This search finds the biaxial strain in the (001) plane for which the elastic constant C33 of GaAlN2 (P4/mmm) equals 379.5 GPa within 4.0 GPa. Calculations: PBEsol, Quantum ESPRESSO. The search is limited to -2.4, -1.2, 0, +1.2 and +2.4 %. Runs at other settings are not possible.

First run: 0 %, giving 402.3 GPa.

Above target. With only one run the direction is unclear, so we test -1.2 %, which gives 379.5 GPa. That matches 379.5 GPa within the tolerance, and the search is done.